Search among crystals of space group I4/mmm that contain carbon for a target maximum zone-centre phonon frequency without LO shift

Which of 10 crystals of space group I4/mmm that contain carbon has a maximum zone-centre phonon frequency without LO shift of 719 cm⁻¹ within 50 cm⁻¹? Candidates are calculated one after the other with PET-OMAD-S in UPET.

Values of mean nearest-neighbour distance for each candidate, from earlier calculations, are listed below.

```
candidate  mean nearest-neighbour distance (Å)
Ta2NbC3                                 2.2032
Sc2AlC2                                 2.0675
Li2BC2                                  1.7263
MgC2                                    1.5651
YNi2B2C                                 1.8464
SrC2                                    1.7536
HfTa3C4                                 2.2294
ZrTi2CN2                                2.1050
CaC2                                    1.6866
Sc2PC2                                  1.9240
```

In earlier results for crystals of space group I4/mmm that contain carbon, mean nearest-neighbour distance and maximum zone-centre phonon frequency without LO shift mostly change in opposite directions. Candidates are chosen accordingly. The first candidate is SrC2. Its maximum zone-centre phonon frequency without LO shift comes out as 1856 cm⁻¹. Since the value is above the target, HfTa3C4 is chosen next for its larger mean nearest-neighbour distance of 2.2294 Å. It yields 662 cm⁻¹. A straight line through the last two results puts the target at a mean nearest-neighbour distance of about 2.2067 Å. Of the remaining candidates, Ta2NbC3 comes nearest (2.2032 Å), and it gives 635 cm⁻¹. Contrary to expectation, Ta2NbC3 lies further from the target. Factors other than the mean nearest-neighbour distance evidently matter, and the search goes on. Since the value is below the target, ZrTi2CN2 is chosen next for its smaller mean nearest-neighbour distance of 2.1050 Å. It yields 681 cm⁻¹. The result matches the target, which identifies this crystal as the one sought and ends the search.